# Matching a required Debye temperature within crystals that contain cobalt

Out of 11 crystals that contain cobalt, I want one whose Debye temperature comes to 300.5 K within 10.0 K. The calculations use r2SCAN in GPAW 26.7.0, and I do them for one candidate at a time.

Known values of the mean atomic mass for all candidates:

```
candidate,structure,mean atomic mass (u)
CoPt3,Cu3Au type,161.0
FeCo,WC type,57.4
GaCo,CsCl type,64.3
CoGe2,I4/mmm,68.1
FeCo,CsCl type,57.4
CoH,rock salt,30.0
Hf2CoPd,Heusler,130.6
Ga2CoIr,P4/mmm,97.6
CoRu2W,P4/mmm,111.2
CoSiGe,P4/nmm,53.2
MnCo2Ge,Heusler,61.4
```

Earlier results for crystals that contain cobalt show that those with a higher mean atomic mass mostly have a lower Debye temperature. This relation guides the choice among the candidates.

I began with CoSiGe. Its Debye temperature comes out as 406.9 K. Since the result is above the target, I picked a crystal with a higher mean atomic mass: CoGe2, at 68.1 u. It gives 298.6 K. That matches the target of 300.5 K, and the search ends after two runs.